**Adjusting share of Ni replaced by Pd to set the formation energy of LaNi5 (P6/mmm)**

The aim was a formation energy of −0.40 eV/atom for LaNi5 (P6/mmm), with a tolerance of 0.02 eV/atom, reached by varying the share of Ni replaced by Pd. All runs were done in MACE at the MACE-MPA-0 level. Runs were available for 0, 20, 60, 80 and 100 %, and only for these.

The run at 100 % came first and yielded −0.58 eV/atom. With the first run at the end of the range and its value too low, only one direction was left to search. The run at 80 % followed and returned −0.54 eV/atom. The step had been in the right direction but too short. The next run, at 20 %, went further and gave −0.36 eV/atom. Since the results at 20 % and 80 % bracketed the target, the next run was at 60 %, which lies between them. The result was −0.47 eV/atom. No setting met the tolerance. The target of −0.40 eV/atom lay between the results for the neighbouring settings 20 % and 60 %, but neither was close enough. The closest was 20 %, with −0.36 eV/atom, and a straight line between the two results reached the target at about 35 %.